## Searching selenium vacancies in crystals that contain sulfur for a target defect formation energy

Among 13 selenium vacancies in crystals that contain sulfur, we look for one with a defect formation energy of 2.70 eV within 0.10 eV. r2SCAN calculations in VASP handle one candidate after the other. Each candidate already has an outward shift of the neighbours from earlier calculations. The table collects these values.

```json
[
  {"candidate": "Zn3CdSeS3", "crystal structure": "P3m1", "defect": "Se vacancy, cell of 31 atoms", "mean outward shift of neighbours (Å)": -0.257},
  {"candidate": "Nb2PdSe3S3", "crystal structure": "–", "defect": "Se vacancy (site 1 of 3), sheet, cell of 26 atoms", "mean outward shift of neighbours (Å)": 0.093},
  {"candidate": "WSeS", "crystal structure": "–", "defect": "Se vacancy, sheet, cell of 35 atoms", "mean outward shift of neighbours (Å)": -0.045},
  {"candidate": "Ga2SeS", "crystal structure": "–", "defect": "Se vacancy, sheet, cell of 35 atoms", "mean outward shift of neighbours (Å)": -0.277},
  {"candidate": "Mg6TeSe3S2", "crystal structure": "P3m1", "defect": "Se vacancy (site 3 of 3), cell of 47 atoms", "mean outward shift of neighbours (Å)": -0.225},
  {"candidate": "Hg6Te3Se2S", "crystal structure": "P3m1", "defect": "Se vacancy (site 1 of 2), cell of 35 atoms", "mean outward shift of neighbours (Å)": 0.016},
  {"candidate": "ZrSnSe2S2", "crystal structure": "Cc", "defect": "Se vacancy (next to 2 Sn and 1 Zr), cell of 23 atoms", "mean outward shift of neighbours (Å)": 0.148},
  {"candidate": "Zn2HgSeS2", "crystal structure": "P3m1", "defect": "Se vacancy (next to 1 Hg and 3 Zn), cell of 35 atoms", "mean outward shift of neighbours (Å)": -0.178},
  {"candidate": "Zn6TeSe3S2", "crystal structure": "P3m1", "defect": "Se vacancy (site 1 of 3), cell of 35 atoms", "mean outward shift of neighbours (Å)": -0.320},
  {"candidate": "GaInSeS", "crystal structure": "–", "defect": "Se vacancy, sheet, cell of 35 atoms", "mean outward shift of neighbours (Å)": -0.234},
  {"candidate": "Cd4Te2SeS", "crystal structure": "R3m", "defect": "Se vacancy, cell of 31 atoms", "mean outward shift of neighbours (Å)": -0.242},
  {"candidate": "Pt2SnSe3S3", "crystal structure": "–", "defect": "Se vacancy (site 3 of 3), sheet, cell of 26 atoms", "mean outward shift of neighbours (Å)": 0.053},
  {"candidate": "Mg2SeS", "crystal structure": "Cm", "defect": "Se vacancy (site 2 of 3), cell of 35 atoms", "mean outward shift of neighbours (Å)": -0.280}
]
```

In earlier results, selenium vacancies in crystals that contain sulfur whose outward shift of the neighbours is larger mostly show a defect formation energy that is lower. The choice of candidates relies on this. The first candidate is the Se vacancy in Zn3CdSeS3, with a defect formation energy of 1.59 eV. To raise the value, the next candidate is the Se vacancy in Zn6TeSe3S2, with a smaller outward shift of the neighbours of -0.320 Å. It gives 3.99 eV. From a straight line through the last two points, the target lies at an outward shift of the neighbours near -0.286 Å. The nearest remaining crystal, the Se vacancy in Mg2SeS at -0.280 Å, returns 4.44 eV. With the Se vacancy in Mg2SeS, the value moves away from the target, which shows that the outward shift of the neighbours is not the only factor at work. To bring the value down, the next candidate is the Se vacancy in Ga2SeS, with a larger outward shift of the neighbours of -0.277 Å. It gives 2.76 eV. This is the crystal the search looks for, so the search stops.